The share of Zn replaced by Mg at which Zn2CdO3 (R3) reaches a given density

Using PBEsol in Quantum ESPRESSO, we look for the share of Zn replaced by Mg that gives Zn2CdO3 (R3) a density of 4.55 g/cm³, within 0.09 g/cm³. Only a discrete set of settings can be examined here, namely 0, 25, 50, 75 and 100 %.

A first calculation at 0 % yields 6.15 g/cm³. The first run used a setting at one end of the available range, and its value came out too high. Only the settings on one side of it therefore remain, and the next is 25 %, which gives 5.69 g/cm³. We moved the right way, though not far enough, and so continue to 75 %, which yields 4.80 g/cm³. By a linear estimate from the two latest runs the target lies at about 89 %, so the next run is made at 100 %, the nearest setting available. It gives 4.36 g/cm³. Neither 75 % nor 100 % gives a result within the tolerance, although the target of 4.55 g/cm³ lies between them and they are neighbours among the available settings. Of the two, 100 % is closer, at 4.36 g/cm³. Drawing a straight line between the two results, one reaches the target at about 89 %.

The following table summarizes the runs just described, listed in the order in which they were made.

| share replaced (%) | density (g/cm³) |
|---|---|
| 0 | 6.15 |
| 25 | 5.69 |
| 75 | 4.80 |
| 100 | 4.36 |